The question was at which pressure the Grüneisen parameter of CaMg2Sb2 (P-3m1) would reach 1.287, within 0.009. Calculations with PBEsol in VASP were used to answer it. Calculations could be performed at 0, 2, 4, 6 and 8 GPa, and at these settings alone.

Starting at 6 GPa, the calculation gave 1.131. The value was too low. Since one run alone did not indicate the direction, a second one followed at 2 GPa, giving 1.220. By a linear estimate through the last two points, the target lay at about -1.0 GPa. At 0 GPa, the nearest setting that could be used, the result was 1.293. Since the value was within the tolerance, the search concluded, having required three runs in all.

All calculations mentioned in this section appear below, listed in the sequence in which they were run.

| pressure (GPa) | Grüneisen parameter at 300 K |
|---|---|
| 6 | 1.131 |
| 2 | 1.220 |
| 0 | 1.293 |